Selecting from crystals of three elements by band gap

Find which of 10 crystals of three elements has a band gap within 0.200 eV of 4.603 eV. Each candidate is calculated in turn, using PBEsol+D3 in SIESTA 5.4.2. All structures were first relaxed using PBE. Known values of mean atomic mass for the candidates:

| candidate | structure | mean atomic mass (u) |
|---|---|---|
| AlIn2P3 | P3m1 | 58.26 |
| SrCO3 | Pnma | 29.53 |
| Zn6SeS5 | P3m1 | 52.63 |
| LaInO3 | Pnma | 60.35 |
| CaCO3 | Pnma | 20.02 |
| Ba6GaN5 | P6_3/mcm | 80.31 |
| LaAlO3 | cubic perovskite | 42.78 |
| SrSnO3 | P4/mbm | 50.87 |
| Mg2SnO4 | Pbam | 33.05 |
| Cd5Te2S3 | R3m | 91.34 |

In earlier results for crystals of three elements, the mean atomic mass and band gap mostly move in opposite directions, a higher mean atomic mass going with a smaller band gap. This shapes the choice.

Candidate 1 is Mg2SnO4, with a band gap of 2.542 eV. The result is too low, so a crystal with a lower mean atomic mass comes next: CaCO3, with a mean atomic mass of 20.02 u. It gives 4.579 eV. This crystal therefore meets the requirement, which ends the search.